At which share of Ca replaced by Sr does the volume per atom of CaMg2 (P6_3/mmc) reach 28.23 Å³, within 0.20 Å³? PBE calculations in VASP are used to find out. Runs are available only at 0, 25, 50, 75 and 100 %.

At 100 %, the starting point, the result is 31.35 Å³.

The starting run, at the edge of the range, returned a value above the target. This leaves settings on a single side. The run with 50 % follows and yields 29.79 Å³.

A linear estimate from the last two runs puts the target near 0 %. The closest setting available is 0 %, and it yields 28.29 Å³.

Result: 0 %, with 28.29 Å³, meets the target of 28.23 Å³.

The complete set of runs, in the order they were made, appears in the table below.

```
share replaced (%)  volume per atom (Å³)
100                                31.35
50                                 29.79
0                                  28.29
```